### Finding the biaxial strain in the (001) plane that gives CaS (rock salt) a chosen mean nearest-neighbour distance

My aim was to find the biaxial strain in the (001) plane for which the mean nearest-neighbour distance of CaS (rock salt) comes to 2.7957 Å with an accuracy of 0.0010 Å. I did this with PBEsol in ABINIT 10.8.3. My calculations are limited to the settings 0, +0.8, +1.6 and +2.4 %.

For a starting point I chose 0 %. This gave 2.8171 Å.
Since I had started at one end of the range and the result was too high, I could only move in one direction. I chose +1.6 % next, and it gave 2.8022 Å.
Using the last two runs for a linear estimate, I expected the target at roughly +2.30 %. At +2.4 %, the closest setting I had, the result was 2.7950 Å.
Since this lies within the tolerance, I took it as the final result and stopped.